Search over pressure for AlGa2InSb4 (Pmm2), target minimum optical phonon frequency 38.26 cm⁻¹ within 0.50 cm⁻¹, using PET-OMat-S in UPET. The settings are limited to 0, 2, 4 and 6 GPa.

The first setting, 0 GPa, gives 39.61 cm⁻¹. With the first run at an end of the range and its value too high, only one direction is left. Running 4 GPa gives 31.49 cm⁻¹. Since the target falls between 0 GPa and 4 GPa, 2 GPa is tried. It gives 37.22 cm⁻¹. No setting meets the target. The target of 38.26 cm⁻¹ lies between the results for 0 GPa and 2 GPa, but neither is within tolerance. Closest is 2 GPa, with 37.22 cm⁻¹. A straight line between the two results reaches the target at about 1.1 GPa.